## Al3In3Sb4P2 (P3m1): lattice parameter a against pressure

We search for the pressure that brings the lattice parameter a of Al3In3Sb4P2 (P3m1) to 4.3184 Å. The tolerance is 0.0030 Å. All runs use PBEsol in VASP. The settings available for runs are 0, 0.5, 1 and 2 GPa, and no others.

The first run, at 0 GPa, gives 4.3381 Å. The value so far is too high. We know that pressure usually shortens the lattice parameters. This points to 1 GPa as the next setting. It gives 4.3125 Å. Between 0 GPa and 1 GPa, the value must pass the target. A run at 0.5 GPa gives 4.3251 Å. Neither 0.5 GPa nor 1 GPa gives a result within the tolerance. Their results lie on either side of 4.3184 Å. Of the two, 1 GPa comes closer, with 4.3125 Å. A straight line through both results meets the target at about 0.77 GPa.